The target is a basal-plane lattice thermal conductivity at 300 K of 165 W/(m K) for GaBPN (P3m1), with a tolerance of 3 W/(m K). The setting varied is biaxial strain in the (0001) plane, and each point is calculated with PET-OMat-S in UPET. Only -3.6, -2.4, -1.2 and 0 % can be used as settings for the runs.

The search begins at 0 %, with a result of 120 W/(m K). Too low a value from the first run, made at the outermost setting, leaves one side to search. Running -2.4 % next yields 167 W/(m K). The run at -2.4 % gives 167 W/(m K), which is close enough to 165 W/(m K). In total, two runs were needed. Between the runs, interpolation gives about -2.30 % for exactly 165 W/(m K).